### Finding the share of Br replaced by I that gives BeBr2 (Ibam) a set lattice parameter b

We want the share of Br replaced by I at which the lattice parameter b of BeBr2 (Ibam) reaches 11.0419 Å, within 0.0400 Å. PBE+D3(BJ) calculations in VASP answer this. We restrict the search to the settings we can compute, which are 0, 25, 62.5, 75 and 100 %.

At 100 % the calculation gives 11.2640 Å. The first run used a setting at one end of the range and gave a value that is too high. Only settings on one side remain. The next run therefore uses 62.5 %, which gives 11.0190 Å. That is close enough to 11.0419 Å, and we stop here after two runs. We interpolate between the runs. Exactly 11.0419 Å comes at about 66.0 %.